The aim is to find the biaxial strain in the (001) plane at which LaAlGe (I4_1md) has a density of 5.36 g/cm³, to within 0.01 g/cm³. Calculations use revPBE in SIESTA. The choice of setting is limited to 0, +1.2, +2.4 and +3.6 %.

The first run, at 0 %, gives 5.45 g/cm³. So far the value is too high. We know that stretching a crystal usually lowers its density. The search therefore moves to +2.4 % and obtains 5.27 g/cm³. A straight line through the last two runs reaches the target at about +1.2 %. The nearest available setting is +1.2 %. It gives 5.36 g/cm³. This value is within the tolerance of the target. The search took three runs in total.